The task is to find a crystal with a Debye temperature of 389.87 K, within 10.00 K, among 11 crystals that contain strontium. Each candidate is calculated separately with PET-OMAD-S in UPET 0.3.1.

For each candidate, the mean nearest-neighbour distance is already known from previous calculations. The table below shows these values.

\begin{tabular}{lrr}
\hline
candidate & structure & mean nearest-neighbour distance (Å) \\
\hline
SrCl2 & Pnnm & 2.87 \\
SrSb2O6 & P-31m & 2.07 \\
Sr2FeH6 & Fm-3m & 1.83 \\
Sr4Hf4Pb4BiAs & P1 & 2.90 \\
SrHBr & P4/nmm & 2.71 \\
SrZn2As2 & P-3m1 & 2.64 \\
SrCa3S4 & Pm-3m & 2.86 \\
SrScB4C4 & P4/m & 1.75 \\
Sr2Hf2Pb2As & Cc & 2.87 \\
SrIn2H2 & P-3m1 & 2.08 \\
SrMg2Si2 & P-3m1 & 2.81 \\
\hline
\end{tabular}

Among crystals that contain strontium, a larger mean nearest-neighbour distance has in earlier results mostly gone together with a lower Debye temperature. The search draws on this tendency.

We begin with Sr2FeH6, which gives 415.73 K. The value lies above the target. A larger mean nearest-neighbour distance is called for, and SrSb2O6, at 2.07 Å, gives 391.39 K. This meets the target of 389.87 K within the tolerance. The crystal sought has been found after two runs.